**Search among crystals that contain bismuth for a set shear modulus**

There are 13 crystals that contain bismuth. We need one with a shear modulus of 54.1 GPa within 2.0 GPa. Each candidate is run separately with SevenNet-l3i5 in SevenNet. The table lists the volume per atom for each candidate, from earlier calculations.

| candidate | volume per atom (Å³) |
|---|---|
| BaSr5GaBiO2 (P4/mmm) | 29.1 |
| V4Fe4BiAs3 (P-43m) | 15.1 |
| TiBiO3 (cubic perovskite) | 12.3 |
| Ba3Sr3GaBiO2 (P-4m2) | 31.4 |
| AgBiO2 (R-3m) | 19.0 |
| Ba2PbBiS6 (C2/m) | 28.0 |
| FeBiBr (Pmn2_1) | 22.0 |
| AlInBiAs (R3m) | 31.9 |
| Sr6GaBiO2 (P4/mmm) | 28.0 |
| Mn2Cu2BiAs (P4mm) | 16.8 |
| K4TaBiSb2O12 (I4/mmm) | 13.6 |
| NaHf2BiO6 (Fm-3m) | 13.9 |
| Ca2TaBiO6 (P2_1/c) | 14.2 |

For crystals that contain bismuth, earlier results show a trend: those with a larger volume per atom mostly have a lower shear modulus. The search uses this.

First candidate: AgBiO2. Its shear modulus is 17.3 GPa. The value falls short. A crystal with a smaller volume per atom should help. TiBiO3, at 12.3 Å³, gives 52.9 GPa. This is the crystal that was looked for. The search ends after two runs.